The aim is to find, among 10 crystals of space group I4/mmm that contain bromine, a crystal whose density is 4.59 g/cm³ within 0.09 g/cm³. We use PBE+D3(BJ) in VASP 6.6.1 and calculate one candidate at a time.

The mean atomic mass is already known for every candidate and is listed below.

<table>
<tr><th>candidate</th><th>mean atomic mass (u)</th></tr>
<tr><td>Cs2Na2Br2O</td><td>70</td></tr>
<tr><td>Na2Tl2Br2O</td><td>90</td></tr>
<tr><td>Sr3Fe2Br2O5</td><td>51</td></tr>
<tr><td>Sr2FeBr2O2</td><td>60</td></tr>
<tr><td>Au5HBr4</td><td>131</td></tr>
<tr><td>Rb2Na2Br2O</td><td>56</td></tr>
<tr><td>SnBr4</td><td>88</td></tr>
<tr><td>Sr2CoBr2O2</td><td>61</td></tr>
<tr><td>Sr2CuBr2O2</td><td>62</td></tr>
<tr><td>K2Na2Br2O</td><td>43</td></tr>
</table>

The choice is guided by a trend seen in earlier results for crystals of space group I4/mmm that contain bromine: a higher mean atomic mass mostly means a higher density. The first candidate is Na2Tl2Br2O, and its density comes out as 5.19 g/cm³. Too high, so we pick a lower mean atomic mass. For Cs2Na2Br2O, with 70 u, we get 3.20 g/cm³. A straight line through the last two results puts the target at a mean atomic mass of about 84 u. Of the crystals left, SnBr4 comes nearest, at 88 u, and gives 4.57 g/cm³. The search ends here, since this crystal is the one sought.